To find which of 11 crystals that contain yttrium reaches a band gap of 6.3 eV (within 0.2 eV), I calculated candidates one after the other using LDA (VWN) in FLEUR MaX-R8.1. Relaxation of the structures was done earlier, with PBE.

For guidance I had the mean atomic mass of all candidates already, as in this table.

| candidate | mean atomic mass (u) |
|---|---|
| LaY2ScO6 (P3m1) | 45.77 |
| YAlN2 (P4/mmm) | 35.98 |
| YInAu2 (Heusler) | 149.42 |
| Y2O3 (P-3m1) | 45.16 |
| YSc2F9 (P-3m1) | 29.15 |
| Y2AgGe2 (P4/mbm) | 86.19 |
| YZnTlC2 (P-4m2) | 76.54 |
| YBi (rock salt) | 148.94 |
| La3YO6 (R-3) | 60.16 |
| La2YS3 (Immm) | 77.15 |
| YGaN2 (P3m1) | 46.66 |

Among crystals that contain yttrium, a higher mean atomic mass has mostly gone with a smaller band gap in earlier results. That steered which candidate I picked next.

1. The first candidate was YZnTlC2, and its band gap came out as 0.0 eV.
2. The value was below the target. Going to a lower mean atomic mass meant YSc2F9, at 29.15 u, which gave 6.3 eV.

That puts it within the tolerance, so I stopped the search with this crystal.